Which biaxial strain in the (001) plane gives AlGaPN (Pmc2_1) the density we want?

I want the density of AlGaPN (Pmc2_1) to come to 3.82 g/cm³, within 0.01 g/cm³, and I search for the biaxial strain in the (001) plane that achieves this with SevenNet-l3i5 calculations in SevenNet. I can only run the calculations at -1.5, -0.75, 0, +0.75 and +1.5 %, so the answer must be picked from these settings.

My first run, at 0 %, gives 3.87 g/cm³. The value so far is too high. Since stretching a crystal usually lowers its density, I know which side to search on, and I try +1.5 % next. It gives 3.78 g/cm³. According to a linear estimate from the last two runs, about +0.83 % should hit the target. The nearest available choice is +0.75 %. It yields 3.82 g/cm³. The result lies within the tolerance, so I am done after three runs.